**Search over biaxial strain in the (0001) plane for the in-plane stress of NbN (NiAs type)**

Looking for the biaxial strain in the (0001) plane that gives NbN (NiAs type) an in-plane stress of 13.41 GPa (within 2.00 GPa). Using PBEsol in VASP 6.6.1. The available settings are -2, -1, +1 and +2 %. Nothing in between can be run.

At +1 % the value is 7.26 GPa. +2 % is next, because more stretching needs more tensile stress and the value so far is too low. It gives 13.84 GPa. That is within the tolerance. We stop here. Between the runs, 13.41 GPa is reached at about +1.93 % by interpolation.